**Screening crystals of three elements by minimum direct gap**

The question is which of 12 crystals of three elements has a minimum direct gap of 3.44 eV, within 0.10 eV. The minimum direct gap is calculated with LAK in VASP, one candidate at a time. Before these calculations, the structures were relaxed with r2SCAN, a different method.

The candidates and their known mean atomic masses are as follows.

```
candidate	mean atomic mass (u)
HfGeO4 (P-6m2)	53
HfMoO5 (I4mm)	51
NaNbO3 (R3c)	33
Mg5ZnO6 (Cmmm)	24
Zn3Sn2O5 (Imm2)	51
La4NiO8 (Cmmm)	57
CrGeO3 (R-3)	35
MgBe2As2 (P-3m1)	38
GaIn6Sb7 (R3)	115
Ge2SiN4 (I-42d)	33
Zr3HfO8 (C222)	48
HfGeO4 (Cmmm)	53
```

Earlier results for crystals of three elements point to a rule that holds for most of them: a higher mean atomic mass goes with a smaller minimum direct gap. The candidates were picked on that basis.

The search begins with La4NiO8, whose minimum direct gap is 1.12 eV. The result is below the target, so I took Mg5ZnO6, with a lower mean atomic mass of 24 u. It gives 5.07 eV. A straight line through the last two results puts the target at a mean atomic mass of about 38 u. Of those left, MgBe2As2 comes nearest (38 u), and it gives 3.08 eV. The linear estimate from the last two results is a mean atomic mass of about 35 u. The closest remaining candidate is CrGeO3, at 35 u, giving 1.23 eV. Against the rule of thumb, CrGeO3 moved the value away from the target. The mean atomic mass evidently does not decide alone. I continued from there. Since the value is too low, the next choice is NaNbO3, whose mean atomic mass is lower at 33 u. The result is 3.48 eV. So this crystal is the one that was wanted, and no further candidates need to be checked.